# Finding the biaxial strain in the (100) plane that gives In2Au2S3O3 (C2) a chosen mean nearest-neighbour distance

This section looks for the biaxial strain in the (100) plane at which the mean nearest-neighbour distance of In2Au2S3O3 (C2) comes to 2.0814 Å (to within 0.0006 Å). The calculations use PBEsol in Quantum ESPRESSO 7.5. Calculations can be run only at the following settings: -2, -1, 0, +1 and +2 %.

The first run, at 0 %, gives 2.0845 Å. As things stand the result is too high. We know that stretching a crystal usually moves its atoms apart, and this points towards −1 %. That setting gives 2.0817 Å. The value lies inside the tolerance, so the search finishes with two runs.